The task is to find a crystal with a minimum direct gap of 1.722 eV, within 0.200 eV. There are 8 crystals that contain oxygen to choose from. We calculate them one by one with HSE06 in the unnamed code. The crystal structures were relaxed beforehand with PBEsol.

For each candidate we already know the mean atomic mass:

```
candidate	mean atomic mass (u)
LaCu2BiSe2O2 (P4mm)	83.1
BaSrZr2O6 (R3m)	50.3
Ca2ZrSnO6 (Pmm2)	38.6
MgCd5O6 (P31m)	56.9
ZrSnPb2O6 (Pmm2)	72.0
Ba2ZrSnO6 (P4/mmm)	58.1
Sr2ZrSnO6 (Pmm2)	48.1
ZnCd5O6 (P31m)	60.3
```

We choose the next candidate with a rule from earlier results. For crystals that contain oxygen, the minimum direct gap is mostly smaller when the mean atomic mass is higher.

The first candidate is Ca2ZrSnO6. Its minimum direct gap comes out as 4.886 eV. Too high. We need a higher mean atomic mass, so we take ZnCd5O6 (60.3 u). It gives 1.227 eV. A linear estimate through the two most recent results gives a mean atomic mass of about 57.4 u. Of the candidates still available, MgCd5O6 lies nearest at 56.9 u, and its result is 1.585 eV. So this is the crystal we were looking for.